Setting the mean nearest-neighbour distance of GaInAs2 (P-4m2) by varying the biaxial strain in the (001) plane

The aim here is to find the biaxial strain in the (001) plane at which the mean nearest-neighbour distance of GaInAs2 (P-4m2) comes to 2.563 Å, within 0.001 Å. Each step is a PBE calculation run in GPAW. Since calculations could be done at -1.5, -0.75, 0, +0.75 and +1.5 % only, the question must be answered among these values.

At 0 %, the starting point, the result is 2.557 Å. With the value too low, the relevant fact is that stretching a crystal usually moves its atoms apart. Accordingly the next run uses +0.75 %, giving 2.564 Å.

This lies within the tolerance, so 2.563 Å counts as reached after two runs in total. For the record, interpolating between the runs gives about +0.643 % as the setting for exactly 2.563 Å.